**ZnSiN2 (P-6m2): pressure required for a specified lattice parameter a**

Calculations with r2SCAN+D3(BJ) in VASP are used to find the pressure at which ZnSiN2 (P-6m2) has a lattice parameter a of 3.0772 Å, within 0.0020 Å. Calculations can be performed at 0, 3, 6 and 12 GPa only.

The first run, at 0 GPa, gives 3.1212 Å.

The result is too high, and because pressure usually shortens the lattice parameters, the search moves to 3 GPa. This run gives 3.1089 Å.

A straight line through the last two runs reaches the target at about 10.7 GPa. The nearest available setting is 12 GPa, which gives 3.0780 Å.

The target of 3.0772 Å is met within the tolerance after three runs.